I wanted to find the biaxial strain in the (001) plane at which VGaS4 (Cmcm) had an in-plane stress of 1.594 GPa, to within 0.200 GPa, and ran PBEsol calculations in VASP to find it. The set of settings open to calculation was -1.6, -0.8, +0.8 and +1.6 %, and nothing else.

At +0.8 %, the first result was 0.794 GPa. With the result too low, I used the fact that more stretching needs more tensile stress to pick the side of the next step. +1.6 % gave 1.576 GPa. The result was within the tolerance, which ended the search after two runs.